# Search over pressure for the Fermi velocity of AlIr (CsCl type)

Search over pressure for AlIr (CsCl type). Target Fermi velocity: 4.55 ×10⁵ m/s ± 0.02 ×10⁵ m/s. Method LDA, program Elk. Structures were relaxed beforehand with PBEsol. The grid of settings is fixed at 0, 2.5, 5 and 10 GPa, so every run has to use one of these.

Starting at 0 GPa: 4.47 ×10⁵ m/s.
Starting at an end of the range gave a value that was too low. That leaves settings on one side only. The next run uses 5 GPa and gives 4.65 ×10⁵ m/s.
Drawing a line through the last two results gives about 2.2 GPa. At 2.5 GPa the result is 4.56 ×10⁵ m/s.
This is within tolerance of the target, so the search ends.